Target: a minimum optical phonon frequency of 16 cm⁻¹ ± 2 cm⁻¹, sought among 11 crystals that contain beryllium. Each candidate is a separate PET-OMAD-S calculation in UPET. The candidates and their previously known mean atomic mass are listed here.

\begin{tabular}{lr}
\hline
candidate & mean atomic mass (u) \\
\hline
Zn3BeS4 (P3m1) & 42 \\
Be3CdTe2Se2 (Pm) & 69 \\
Zn3Be2TeS4 (R3m) & 47 \\
LiBeSb (P6\_3mc) & 46 \\
Be3In (P-6m2) & 35 \\
BeCd2SeS2 (Imm2) & 63 \\
Be2Cd2HgTe5 (R3m) & 108 \\
BeTe (wurtzite) & 68 \\
Be3CdSe3S (R3m) & 51 \\
Be2GeSnP4 (I-4) & 42 \\
NaBe2Ge2 (P4/nmm) & 37 \\
\hline
\end{tabular}

The choice was guided by earlier results for crystals that contain beryllium: where the mean atomic mass is higher, the minimum optical phonon frequency is mostly lower.

First candidate: Be2GeSnP4, 110 cm⁻¹.

Too high. Moving to a higher mean atomic mass, the search takes Be3CdTe2Se2, at 69 u, which returns 46 cm⁻¹.

As the result exceeds the target, the next candidate has a higher mean atomic mass. Be2Cd2HgTe5 (108 u) yields 17 cm⁻¹.

The result lies within the tolerance, which makes this the crystal being looked for.